We set out to find which of 11 crystals that contain mercury has a basal-plane lattice thermal conductivity at 300 K of 1.7 W/(m K), within 0.1 W/(m K), calculating the basal-plane lattice thermal conductivity at 300 K with r2SCAN in the unnamed plane-wave code for one candidate at a time. The mean atomic mass of every candidate is already known and is listed in the table below.

\begin{tabular}{lr}
\hline
candidate & mean atomic mass (u) \\
\hline
Zn5HgSe2S4 (P3m1) & 67.81 \\
Hg5Te4Se (R3m) & 159.23 \\
Cd2Hg2Te3Se (P3m1) & 135.97 \\
Zn3Hg3Se2S4 (P3m1) & 90.34 \\
Cd2HgTe3 (P3m1) & 134.70 \\
Zn3HgSe2S2 (P3m1) & 77.35 \\
MgHgSe2 (I-42d) & 95.71 \\
Cd3Hg2Te5 (R3m) & 137.64 \\
Zn3HgSeS3 (P3m1) & 71.49 \\
Cd3HgTe2Se2 (P3m1) & 118.87 \\
Cd4HgTe3Se2 (R3m) & 119.10 \\
\hline
\end{tabular}

Within crystals that contain mercury, earlier results show the mean atomic mass and the basal-plane lattice thermal conductivity at 300 K moving in opposite directions for the most part, with a higher mean atomic mass mostly meaning a lower basal-plane lattice thermal conductivity at 300 K, and this informed the order of the search. We began with Zn3HgSe2S2 and obtained a basal-plane lattice thermal conductivity at 300 K of 3.2 W/(m K). That was higher than wanted, so the search continued with Cd3HgTe2Se2, which has a higher mean atomic mass at 118.87 u. Its result was 1.5 W/(m K). The result was too low. We therefore chose a candidate with a lower mean atomic mass, MgHgSe2 with 95.71 u, and obtained 0.9 W/(m K). The calculation for MgHgSe2 did not follow the rule of thumb and led away from the target, so the mean atomic mass cannot be the whole story. We pressed on with the remaining candidates. Since the value lay below the target, the next candidate was Zn3Hg3Se2S4, which has a lower mean atomic mass of 90.34 u, and its calculation returned 1.7 W/(m K). With this result the sought crystal had been found, and no further candidates were examined.